**Finding the pressure that gives MoSi2 (I4/mmm) a set c-axis Drude plasma energy**

Using PBEsol in VASP, we searched for the pressure giving a c-axis Drude plasma energy of 2.809 eV for MoSi2 (I4/mmm), to within 0.010 eV. Only the settings 0, 3, 6 and 12 GPa were accessible to the calculations.

The search began at 0 GPa, with a result of 2.745 eV. With the first run at one end of the range and its value too low, the remaining settings all lay on one side. We ran 6 GPa next and obtained 2.864 eV. A linear estimate from the last two runs put the target near 3.2 GPa, so we ran at 3 GPa, the closest setting available. It gave 2.807 eV. The value was within the tolerance, which ended the search.

For reference, the table gives every run in the order it was made.

| pressure (GPa) | c-axis Drude plasma energy (eV) |
|---|---|
| 0 | 2.745 |
| 6 | 2.864 |
| 3 | 2.807 |